Out of 9 films that contain vanadium, one with an ionisation energy of 7.18 eV is sought, within 0.10 eV. Each candidate is calculated in turn with PBE in CP2K. Relaxation of the structures was done earlier, using PBEsol.

Known values of the band gap, from earlier calculations, are listed for each candidate below.

```json
[
  {"candidate": "V2CdO6(010)", "crystal structure": "C2/m", "film": "3.5 Å", "band gap (eV)": 2.490},
  {"candidate": "VAlC2(11-20)", "crystal structure": "R3m", "film": "6.5 Å", "band gap (eV)": 0.585},
  {"candidate": "Ca2VN3(001)", "crystal structure": "C2/c", "film": "17.2 Å", "band gap (eV)": 1.576},
  {"candidate": "VSbTe4(100)", "crystal structure": "Pmn2_1", "film": "3.6 Å", "band gap (eV)": 0.608},
  {"candidate": "LaYV2O8(100)", "crystal structure": "I-4m2", "film": "10.9 Å", "band gap (eV)": 2.785},
  {"candidate": "BiVO4(001)", "crystal structure": "I4_1/a", "film": "11.6 Å", "band gap (eV)": 2.102},
  {"candidate": "V2O5(010)", "crystal structure": "Pmmn", "film": "11.6 Å", "band gap (eV)": 1.248},
  {"candidate": "VGe2Sb(11-20)", "crystal structure": "R3m", "film": "3.6 Å", "band gap (eV)": 0.312},
  {"candidate": "V2Cd2O7(110)", "crystal structure": "C2/m", "film": "10.9 Å", "band gap (eV)": 2.654}
]
```

Earlier results for films that contain vanadium show that those with a larger band gap mostly have a higher ionisation energy. This guides the choice of the next candidate.

For a start, V2O5(010) is taken. Its ionisation energy is 6.61 eV.

Too low. The search moves to a larger band gap and takes BiVO4(001) (2.102 eV). Its result is 7.19 eV.

This is the crystal the search was aiming for.